# Searching crystals that contain bismuth for a chosen minimum direct gap

Among 9 crystals that contain bismuth, we look for one with a minimum direct gap of 0.683 eV, within 0.060 eV. The minimum direct gap is calculated with HSE06+D3(BJ) using VASP, for one candidate after another. The crystal structures were relaxed beforehand with r2SCAN, a different method from the one used for these values.

The following table lists the candidates together with their mean atomic mass, which is already known.

```
candidate         structure  mean atomic mass (u)
NaBiS2             I4_1/amd                    74
AlBiO3     cubic perovskite                    57
Cs3Bi                 Fm-3m                   152
NaBiS2                 R-3m                    74
K3Bi                  Fm-3m                    82
Rb3Bi                 Fm-3m                   116
Li3Bi                 Fm-3m                    57
Si3Bi4                P-43m                   131
NaBiS2                 Fdd2                    74
```

Among crystals that contain bismuth, earlier results show a general pattern: where the mean atomic mass is higher, the minimum direct gap is mostly smaller. This helps guide the search.

The first candidate is Li3Bi, with a minimum direct gap of 1.598 eV.

This is too high, so a crystal with a higher mean atomic mass comes next: K3Bi, with 82 u. It gives 0.682 eV.

With this result the search ends: this crystal is the one that was looked for.